Calculations with PBE in Quantum ESPRESSO were run to find the pressure that brought the lattice parameter a of Sr6ZnRu2O12 (C2/m) to 16.2803 Å within 0.0200 Å. Runs were possible only at 0, 3, 6 and 9 GPa.

The starting point was 0 GPa. The result was 16.6624 Å.

It was known that pressure usually shortens the lattice parameters. As the current value was too high, the search moved to 3 GPa, which gave 16.5177 Å.

The last two runs, joined by a straight line, indicated about 7.9 GPa. At 9 GPa, the closest available, the result was 16.2743 Å.

That value lay within the tolerance, and the search was closed.